At which biaxial strain in the (001) plane does the density of KTaO3 (cubic perovskite) reach 6.619 g/cm³, within 0.020 g/cm³? Calculations with PW91 in GPAW 26.7.0 answer this. Calculations can be run at -2, -1, 0, +1 and +2 % and at no other settings.

At 0 %, the first calculation gives 6.837 g/cm³. The value is too high, and stretching a crystal usually lowers its density. The next setting is therefore +1 %, with a result of 6.725 g/cm³. From a straight line through the last two results, the target lies near +1.9 %. At +2 %, the closest available setting, the result is 6.616 g/cm³. This is within the tolerance, so the search ends.